### Screening crystals of four elements for a chosen volume per atom

Which of 16 crystals of four elements has a volume per atom of 12.030 Å³, within 0.800 Å³? The volume per atom is calculated with PET-OMat-S in UPET 0.3.1, one candidate at a time.

The mean atomic mass of each candidate is already known:

| candidate | structure | mean atomic mass (u) |
|---|---|---|
| Fe2Ni2CuPt3 | Pmmm | 109.7 |
| Zr2TiMoN2 | Amm2 | 59.0 |
| Ba2LaSbO6 | C2/m | 63.1 |
| Sc2GaInN4 | Cmmm | 41.3 |
| In5Sb2As2P | R3m | 99.8 |
| Mg2CdHgTe4 | Cm | 109.0 |
| ScGaIn3N5 | R3m | 52.9 |
| MgCd2CuS4 | P3m1 | 55.1 |
| HfTiNb2O8 | Cmm2 | 45.0 |
| NiCuSbAs | P3m1 | 79.7 |
| InNiCuSn | F-43m | 88.9 |
| Mg3HgGe2Se8 | C2 | 75.0 |
| ZrTi2CN2 | P3m1 | 37.8 |
| ZnCoSn2S4 | P4/mmm | 61.2 |
| Mg2ZnNiSn2 | R3m | 68.4 |
| MnHgPb2O4 | P4/mmm | 91.7 |

Among crystals of four elements, a higher mean atomic mass mostly goes with a larger volume per atom, according to earlier results. The search uses this.

Calculated first, ZrTi2CN2 gives 10.719 Å³. The value is too low, so Sc2GaInN4 is tried next for its higher mean atomic mass of 41.3 u. It gives 11.562 Å³. That meets the target of 12.030 Å³, and the search stops after two runs.